# Matching a set value of band gap in a screen of crystals of space group R3c

The question addressed was which of 10 crystals of space group R3c attains a band gap of 2.96 eV, within 0.07 eV. The band gap was calculated successively for single candidates, using r2SCAN with Quantum ESPRESSO 7.5. All structures had been relaxed previously, using PBEsol. The table below gives the previously known mean atomic mass of each candidate.

```
candidate  mean atomic mass (u)
AgNbO3                       50
MgSiO3                       20
HfCdO3                       68
CdTiO3                       42
NaNbO3                       33
MgTiO3                       24
LiNbO3                       30
NaTaO3                       50
NbCuO3                       41
LiTaO3                       47
```

For crystals of space group R3c, it was found earlier that the band gap is mostly smaller where the mean atomic mass is higher. This trend is used in selecting candidates.

For NaTaO3, calculated first, the result was 2.87 eV. The value falls short of the target. Accordingly, CdTiO3, whose mean atomic mass is lower at 42 u, was calculated next and yielded 2.98 eV. The target of 2.96 eV is thus met within the tolerance, and the search is concluded after two runs.